## Setting pressure for a target volume per atom in LiZnAs (half-Heusler)

This entry seeks the pressure at which LiZnAs (half-Heusler) has a volume per atom of 16.0 Å³. A deviation of 0.1 Å³ is accepted. The runs use PBEsol+D3(BJ) in SIESTA. Only the settings 0, 1.5, 3, 4.5 and 6 GPa are available for runs.

The first run, at 0 GPa, gives 16.3 Å³. The result up to now is too high. The relevant fact is that pressure lowers the volume per atom. This points toward 3 GPa. At 3 GPa the value is 15.7 Å³. By a linear estimate, the target lies near 1.5 GPa. The next run uses 1.5 GPa, which is nearest. It gives 16.0 Å³. The result matches the target of 16.0 Å³ within the tolerance. The search stops after three runs.

Table of runs, in order of calculation:

\begin{tabular}{lr}
\hline
pressure (GPa) & volume per atom (Å³) \\
\hline
0 & 16.3 \\
3 & 15.7 \\
1.5 & 16.0 \\
\hline
\end{tabular}